Dependence of the mean nearest-neighbour distance of V2O5 (P-1) on biaxial strain in the (100) plane

Calculations with PBE+D3(BJ) in VASP 6.6.1 are used to identify the biaxial strain in the (100) plane that brings the mean nearest-neighbour distance of V2O5 (P-1) to 1.684 Å, within 0.001 Å. For this purpose, computations are limited to the values 0, +1, +2 and +3 %.

An initial calculation at +2 % yields 1.689 Å. The result so far is too high. The relation that stretching a crystal usually moves its atoms apart determines the side on which the search continues, and the calculation at +1 % yields 1.684 Å. The result is therefore close enough to the target of 1.684 Å, and the search ends after two runs.